Here the task is to tune the strain along [11-20] under uniaxial stress until the transverse strain of WMo3N4 (P-6m2) is 0.382 %, within 0.040 %. The runs are done with r2SCAN in the unnamed code. You can only run the calculation at the following settings: -1.6, -0.8, +0.8 and +1.6 %.

The calculation at -0.8 % comes out at 0.186 %. We move to -1.6 %, since the value so far is too low and a crystal that is stretched in one direction usually shrinks across it. This run gives 0.370 %. This lies within the tolerance of the target, so no further runs are needed.